Problem: 11 films that contain cobalt are candidates for a density of states near the Fermi level of 0.40 states/eV per atom, within 0.03 states/eV per atom. We calculate them one by one with PBEsol in VASP.

From earlier calculations, the candidates have the following values of mean nearest-neighbour distance.

```
candidate	crystal structure	film	mean nearest-neighbour distance (Å)
CoSi2(111)	fluorite	18.4 Å	2.2912
TiCoSi(010)	Pnma	3.7 Å	2.3261
FeCoNi(110)	I4mm	5.2 Å	2.4134
Co3W2Si4(111)	–	9 Å, W at the surface	2.3052
CoNi2Si6(10-10)	P-3m1	9.8 Å	2.2781
FeCo4(001)	C2/m	15.8 Å	2.4002
MnCoB4(110)	Pmm2	7.1 Å	1.8092
CoRu(111)	–	8 Å, Ru at the surface	2.4436
CoMo2(101)	I4/mcm	7.4 Å	2.4126
Fe3Co(100)	Pmma	5.9 Å	2.4013
CoAuSb4(110)	P2/m	12.7 Å	2.4939
```

Earlier results for films that contain cobalt show mean nearest-neighbour distance and density of states near the Fermi level mostly rising together: a larger mean nearest-neighbour distance, a higher density of states near the Fermi level. The next candidate is chosen accordingly.

The first candidate is CoRu(111), with a density of states near the Fermi level of 1.53 states/eV per atom.

The result is above the target, so we move to a smaller mean nearest-neighbour distance and take MnCoB4(110), at 1.8092 Å. Result: 0.43 states/eV per atom.

This crystal meets the tolerance and ends the search.